I wanted to find the biaxial strain in the (001) plane at which MgZn3Se3S (Pm) had a mean nearest-neighbour distance of 2.397 Å, to within 0.001 Å, and ran LDA calculations in VASP to find it. Runs were possible at -2, -1, 0, +1 and +2 % and at no other settings.

Starting at 0 %, I got 2.389 Å. The result so far was too low, and stretching a crystal usually moves its atoms apart. That pointed to +2 % as the next setting, which gave 2.400 Å. A linear estimate from the previous two points gave about +1.5 %. I ran the nearest available setting, +1 %, which gave 2.395 Å. In the end there was no suitable setting. The target of 2.397 Å fell between the results of +1 % and +2 %, adjacent settings whose values both lay outside the tolerance. The nearer one was +1 %, with 2.395 Å, and a linear estimate placed the target near +1.4 %.

All runs mentioned so far are collected below in the order they were carried out.

```
strain (%)  mean nearest-neighbour distance (Å)
0                                         2.389
2                                         2.400
1                                         2.395
```